### Finding the number of layers that gives BN (P-6m2) a prescribed band gap

For BN (P-6m2), the band gap depends on the number of layers. The aim is to find the setting that gives 5.244 eV within a tolerance of 0.020 eV, and r2SCAN calculations in VASP are used for this. The crystal structures had been relaxed with rev-vdW-DF2 before these calculations were made. It is assumed that runs are possible at 1, 2, 3 and 5 layers and at no other settings.

At 3 layers, the calculation yields 5.005 eV. As the result lies too low and one run gives no direction, a second calculation is carried out at 2 layers. It yields 5.071 eV.

A further step in the same direction is needed. At 1 layer, the calculation gives 5.245 eV. The value of 5.245 eV at 1 layer is close enough to 5.244 eV, so no further runs are required.